The aim of this part of the work was to locate the biaxial strain in the (001) plane for which the Fermi velocity of TaVH (Cm) equals 4.525 ×10⁵ m/s within a tolerance of 0.010 ×10⁵ m/s. The calculations were carried out with PBEsol in FLEUR MaX-R8.1. Since runs are possible only at 0, +0.5, +1 and +1.5 %, the answer is restricted to these values.

Starting at 0 %, we obtain 4.465 ×10⁵ m/s. With the first run at the edge of the range giving too low a value, the search could continue in one direction only, and the run at +0.5 % then gave 4.528 ×10⁵ m/s.

This value lies within the tolerance, so the search was complete after two runs. An interpolation between the calculated points places the exact value of 4.525 ×10⁵ m/s at approximately +0.476 %.